This search looked for the biaxial strain in the (001) plane that brought the strain normal to the plane of TiNb2Re (P2/m) to −2.4 %, within 0.3 %, using PBE calculations in CP2K. Runs were possible only at -2.4, -1.2, +1.2 and +2.4 %.

The starting point was −2.4 %, where the value came out as 3.0 %. The last value was too high. The next setting, +1.2 %, was taken from the side indicated by the fact that a crystal that is stretched in a plane usually gets thinner across it, and the run gave −1.2 %. A linear estimate from the last two runs put the target at about +2.2 %, so the next run was at +2.4 %, the closest setting available. It gave −2.2 %. This met the target within the tolerance. In all, three runs were made.